We searched for the strain along [100] under uniaxial stress that gave Si3GeO8 (Pmmm) a minimum direct gap of 6.42 eV, within 0.01 eV. The calculations used GLLB-SC in GPAW. Before these calculations, the structures were relaxed with r2SCAN. We could run the calculations at 0, +0.5, +1 and +1.5 % and at no other settings.

The first run was at 0 %. It gave 6.60 eV. The first run sat at the edge of the available settings, and its value came out too high. That left one side to search. +1 % came next and gave 6.48 eV.

The linear estimate from the last two runs was about +1.50 %. The nearest setting we could use was +1.5 %. There the value was 6.42 eV. That met the tolerance. The search was over after three runs.